We look for a crystal with a net spin moment per atom of 1.2 μB, within 0.1 μB, among 9 films that contain iron. Candidates are calculated one at a time with PBE, using the unnamed plane-wave code.

The following table gives the density of states near the Fermi level of the candidates, based on earlier calculations.

```
candidate      crystal structure                    film  DOS within 0.2 eV of the Fermi level (states/eV per atom)
FeNiB2(100)                I-4m2                   5.9 Å                                                      0.571
MnFe6Co(010)                   –  8 Å, Mn at the surface                                                      1.016
Fe3CoB2(110)                Fmm2                   7.2 Å                                                      0.769
FePt(10-10)                 R-3m                   3.9 Å                                                      0.974
MnFeCoNi(110)               P4mm                   6.1 Å                                                      0.753
Fe3Si(110)                 Fm-3m                   5.9 Å                                                      0.951
Fe5Ni4Pt(110)               Pmmm                   4.2 Å                                                      1.065
FeNi2(001)                I4/mmm                  21.2 Å                                                      0.867
Fe3Ge(111)            Cu3Au type                   8.4 Å                                                      0.675
```

Earlier results for films that contain iron show that those with a higher density of states near the Fermi level mostly have a larger net spin moment per atom. This guides the choice of candidates.

The search begins with FePt(10-10). Its net spin moment per atom is 1.8 μB.

That is too high. A candidate with a lower density of states near the Fermi level is needed, so Fe3CoB2(110) (0.769 states/eV per atom) comes next and gives 1.2 μB.

With this result, the search for a crystal near 1.2 μB is complete.